Which biaxial strain in the (100) plane gives Cu2P2O7 (C2/m) a strain normal to the plane of 0.773 %, within 0.070 %? We address this with PBEsol calculations in VASP 6.6.1. Calculations are available only at -1, -0.5, +0.5 and +1 %.

Our first run uses +0.5 % and returns -0.343 %. The result to date is too low. The next step follows from the fact that a crystal that is stretched in a plane usually gets thinner across it. Setting -1 % gives 0.746 %. With this result inside the tolerance, the search stops.